Calculations with PET-MAD-S 1.6 (UPET) are used to find the biaxial strain in the (001) plane that brings the mean nearest-neighbour distance of CdCu2SnSe4 (I-42m) to 2.4762 Å, within 0.0005 Å. Calculations are available only at the following settings: -0.5, 0, +0.5 and +1 %.

An initial run at +1 % gives 2.4796 Å. The result so far is too high. Given that stretching a crystal usually moves its atoms apart, 0 % is chosen next and yields 2.4727 Å. A straight line through the last two runs reaches the target at about +0.51 %. The nearest available setting, +0.5 %, gives 2.4763 Å. The target of 2.4762 Å is thus reached within tolerance after three runs.